To find the biaxial strain in the (0001) plane that brings the density of GaInSbAs (P3m1) to 5.235 g/cm³, within a tolerance of 0.008 g/cm³, a sequence of PBE calculations was run with SIESTA. Only the settings -1, -0.5, 0, +0.5 and +1 % are accessible to the calculations, which restricts the comparison to these points.

The opening run is made at 0 % and returns 5.179 g/cm³.

The result so far was too low, and since stretching a crystal usually lowers its density, the next run used -1 %, which gave 5.260 g/cm³.

On a linear estimate the target lies at about -0.69 %, and at -0.5 %, the nearest setting available, one obtains 5.220 g/cm³.

Although the neighbouring settings -1 % and -0.5 % bracket the target of 5.235 g/cm³, neither result lies within the tolerance, so no setting meets the requirement. Of the two, -0.5 % comes closest with 5.220 g/cm³, and linear interpolation places the target at about -0.69 %.

The following table gathers all of the runs just described, kept in their original sequence.

\begin{tabular}{lr}
\hline
strain (\%) & density (g/cm³) \\
\hline
0 & 5.179 \\
-1 & 5.260 \\
-0.5 & 5.220 \\
\hline
\end{tabular}